We want to find the biaxial strain in the (0001) plane that brings the density of Ga7InTe3Se5 (P3m1) to 5.366 g/cm³, with a tolerance of 0.020 g/cm³, using r2SCAN+D3(BJ) calculations in VASP 6.6.1. The setting cannot be varied freely here, because results can be obtained at -3, -1.5, 0, +1.5 and +3 % and at no other values.

Our first run is made at 0 %, and it gives 5.260 g/cm³. So far the value is too low. Since stretching a crystal usually lowers its density, the next setting should lie on the side that corrects this, and we therefore try -1.5 %, which gives 5.378 g/cm³. Since this is close enough to the target of 5.366 g/cm³, no further runs are needed.